At which thickness of a film with (11-20) faces does the band gap of RbSbF6 (R-3) reach 6.552 eV, within 0.020 eV? This was determined by r2SCAN calculations in VASP 6.6.1. The available settings are limited to 3.9, 7.7, 11.6 and 15.5 Å.

The first run, at 7.7 Å, gives 6.290 eV. This is below the target. Since a single run does not show which direction to take, a second run is made at 3.9 Å, giving 6.553 eV. As this lies within the tolerance around the target value, 6.552 eV, the search stops here after two runs.